Which biaxial strain in the (111) plane gives SiSn (zinc blende) a density of 4.464 g/cm³, within 0.008 g/cm³? Runs with rMS-RPBEl in VASP settle it. Calculations are limited to the settings -0.75, 0, +0.75 and +1.5 %.

The first run, at +0.75 %, gives 4.352 g/cm³. The current result is too low. Because stretching a crystal usually lowers its density, the step goes to 0 %. It gives 4.405 g/cm³. The linear estimate from the last two runs is about -0.83 %, so the next run is at -0.75 %, the closest available setting: 4.459 g/cm³. That meets the target 4.464 g/cm³ within the tolerance. Search complete after three runs.

Table of the runs described above, in the order made:

```
strain (%)  density (g/cm³)
0.75                  4.352
0                     4.405
-0.75                 4.459
```